At which share of W replaced by La does the density of states near the Fermi level of W (bcc) come to 0.58 states/eV per atom, within 0.01 states/eV per atom? We answered this with r2SCAN calculations in the unnamed code. Only 0, 3.12, 6.25 and 12.5 % are available as settings for the runs.

The run at 6.25 % gives 0.50 states/eV per atom. This is too low. To find the direction, we made a second run at 0 %, which gives 0.43 states/eV per atom.

A straight line through the last two runs reaches the target at about 13.4 %. The nearest available setting is 12.5 %, which gives 0.57 states/eV per atom. The target was 0.58 states/eV per atom, and this result is within the tolerance. The search ended after three runs.